At which strain along [110] under uniaxial stress does Al2CoNi (P4/mmm) attain a mean nearest-neighbour distance of 2.457 Å, to within 0.001 Å? This was determined from EAM calculations performed with LAMMPS. Calculations are available only at the following settings: -3, -2, -1 and 0 %.

An initial calculation at 0 % yields 2.465 Å. Because stretching a crystal usually moves its atoms apart, a value that is too high indicates on which side the target lies. The next run was therefore made at −2 % and yielded 2.459 Å. A linear estimate from the last two results places the target near −2.7 %. At the closest available setting, −3 %, we obtain 2.457 Å. The tolerance is thus satisfied, and the search terminates after three runs.